## Screening crystals that contain beryllium for a set minimum direct gap

The task is to find, among 8 crystals that contain beryllium, a crystal with a minimum direct gap of 2.37 eV give or take 0.20 eV. We work through the candidates one by one, using PBEsol in FLEUR MaX-R8.1. Before these calculations, all structures were relaxed with HSE06. For every candidate, the mean atomic mass is known in advance and listed below.

| candidate | structure | mean atomic mass (u) |
|---|---|---|
| BeSe | zinc blende | 44.0 |
| BeO | P4_2/mnm | 12.5 |
| MgBe2As2 | P-3m1 | 38.4 |
| MgBe2P2 | P-3m1 | 20.9 |
| Be2GeSnAs4 | I-4 | 63.6 |
| BeS | P4_2/mnm | 20.5 |
| BeCdSi2As4 | I-4 | 59.7 |
| MgBe2N2 | P-3m1 | 14.1 |

When choosing among crystals that contain beryllium, it helps that a higher mean atomic mass has mostly gone with a smaller minimum direct gap in earlier results for such crystals. We let this guide the search.

1. The first candidate is MgBe2N2, and its minimum direct gap comes out at 5.13 eV.
2. We are too high, which points to a crystal with a higher mean atomic mass. With 38.4 u, MgBe2As2 fits, and it gives 2.41 eV.

This crystal matches the target of 2.37 eV, so the search ends after two runs.